At which biaxial strain in the (110) plane does the density of Ba2CaWO6 (I4/m) come to 6.663 g/cm³, within 0.020 g/cm³? Calculations with PBEsol in VASP 6.6.1 answer this. Runs are possible at -1.2, 0, +1.2 and +2.4 % only.

The search begins at 0 %, which yields 6.761 g/cm³. So far the result is too high, and stretching a crystal usually lowers its density. The next run therefore uses +1.2 % and yields 6.649 g/cm³. This lies within the tolerance, so the search stops here.